### Searching crystals that contain gallium for a target formation energy

Using PET-OMAD-S in UPET, I calculate the formation energy of 8 crystals that contain gallium one at a time until one gives −0.29 eV/atom within 0.02 eV/atom.

The table gives the known mean atomic mass of each candidate.

\begin{tabular}{lr}
\hline
candidate & mean atomic mass (u) \\
\hline
LiGaAgPt (F-43m) & 95 \\
SrLi3GaTe4 (P-43m) & 77 \\
GaIn3Sb4 (P3m1) & 113 \\
Al3Ga2Sb4As (Imm2) & 78 \\
Li2GaPTe (P4/mmm) & 48 \\
Li2Ga2SeS3 (Cm) & 41 \\
AlGa5As6 (P31m) & 69 \\
Ga2In5SbAs6 (R3m) & 92 \\
\hline
\end{tabular}

For crystals that contain gallium, a higher mean atomic mass has mostly gone with a higher formation energy in earlier results, and this guided my choice. My first calculation is for Li2Ga2SeS3 and gives −0.86 eV/atom. Since the value is below the target, I choose LiGaAgPt, whose mean atomic mass is higher at 95 u. Its result is −0.42 eV/atom. A linear estimate gives a mean atomic mass of about 111 u. The nearest remaining candidate is GaIn3Sb4 with 113 u, and its result is −0.07 eV/atom. I am ending the search without a match. From the results so far and the rule that guided the search, the crystal I want should have a mean atomic mass between 95 u and 113 u, but none of the untried candidates falls in that range. The closest result was that of LiGaAgPt, at −0.42 eV/atom.